A search among crystals of space group P-31m for a given elastic constant C33

Among 8 crystals of space group P-31m, one with an elastic constant C33 of 47 GPa, within 3 GPa, is sought. Calculations with PBE in VASP are run one candidate at a time. For each candidate, earlier calculations provide the mean nearest-neighbour distance. These values are given in the table.

```
candidate,mean nearest-neighbour distance (Å)
SrAs2O6,1.946
CaAs2O6,1.927
Hg2SnF6,2.367
Li2SnF6,2.021
MnAs2O6,1.908
PbSb2O6,2.089
PbAs2O6,1.952
PdAs2O6,1.915
```

For crystals of space group P-31m, earlier results link the mean nearest-neighbour distance and the elastic constant C33. A larger mean nearest-neighbour distance mostly means a lower elastic constant C33. The choice of candidates follows this rule.

PbAs2O6 is the first candidate. It gives 138 GPa.

Too high. A crystal with a larger mean nearest-neighbour distance is next. Hg2SnF6 has 2.367 Å and gives 47 GPa.

The result is close enough to the target of 47 GPa. This crystal is the answer, found after two runs.